Goal: find, among 9 crystals that contain aluminium, a crystal whose volume per atom is 17.3 Å³ within 0.5 Å³. Calculations use PBEsol in GPAW, one candidate at a time. Candidates and their known mean atomic mass:

```
candidate           mean atomic mass (u)
TiAlCu2 (P4mm)                     50.49
Al2Ga2SbAs3 (P3m1)                 67.49
Cr2AlB2 (Cmmm)                     30.52
TiAl3Cu (P3m1)                     38.47
AlGa6InN8 (P-42m)                  42.01
AlAu (Cmmm)                       111.98
Al2Ni2CuRu (P-4m2)                 55.99
Al2In2As3P (Fmm2)                  67.42
Al2B2Sb2AsP (R3m)                  53.12
```

Among crystals that contain aluminium, a higher mean atomic mass has mostly gone with a larger volume per atom in earlier results, so the choice is made with that in mind.

TiAlCu2 is calculated first and gives 13.4 Å³. Since this falls short, a candidate with a higher mean atomic mass is chosen: Al2In2As3P (67.42 u), which returns 24.6 Å³. The linear estimate from the last two results is a mean atomic mass of about 56.39 u. Of the crystals left, Al2Ni2CuRu, at 55.99 u, is nearest, and it gives 14.8 Å³. Search closed without a result. The target was 17.3 Å³, and from the completed runs and the search rule the mean atomic mass needed falls between 55.99 u and 67.42 u. For the candidates still untried, every mean atomic mass lies outside that range. Al2Ni2CuRu's result of 14.8 Å³ came closest.